Uniaxial stress of AgMo (Cmmm) as a function of strain along [100] under uniaxial stress

We determine, with PBEsol calculations in VASP, the strain along [100] under uniaxial stress that brings the uniaxial stress of AgMo (Cmmm) to −0.41 GPa within 0.06 GPa. Calculations are available only at -2.4, -1.2, +1.2 and +2.4 %.

The first run, at −2.4 %, gives −0.92 GPa.
So far the value is too low. The next setting, +1.2 %, is chosen on the side indicated by the fact that more stretching needs more tensile stress, and it gives 0.19 GPa.
A straight line through the two latest runs meets the target at roughly −0.7 %. The next run is therefore at −1.2 %, the nearest available setting, giving −0.38 GPa.
The result lies within the tolerance, so the search stops here.

All runs from this section are summarized below in chronological order.

```
strain (%)  uniaxial stress (GPa)
−2.4                        −0.92
1.2                          0.19
−1.2                        −0.38
```